Finding the biaxial strain in the (001) plane that gives SnO (P4/nmm) the wanted mean nearest-neighbour distance

Let's find which biaxial strain in the (001) plane brings the mean nearest-neighbour distance of SnO (P4/nmm) to 2.2258 Å, within 0.0020 Å. The calculations use PBE+D3(BJ) in VASP 6.6.1. The set of possible runs is limited to -2, -1, 0, +1 and +2 %.

At +1 %, the first calculation comes out at 2.2529 Å.

The current value is too high. It is known that stretching a crystal usually moves its atoms apart. Following that, the next setting is 0 %, with a result of 2.2433 Å.

Using a straight line through the two latest runs, we'd expect the target at about -1.8 %. We run the nearest setting, -2 %, and get 2.2248 Å.

At -2 %, with 2.2248 Å, we're within the tolerance, and we can stop after three runs.

The table below gathers the runs we just walked through, listed in the order they were done.

\begin{tabular}{lr}
\hline
strain (\%) & mean nearest-neighbour distance (Å) \\
\hline
1 & 2.2529 \\
0 & 2.2433 \\
-2 & 2.2248 \\
\hline
\end{tabular}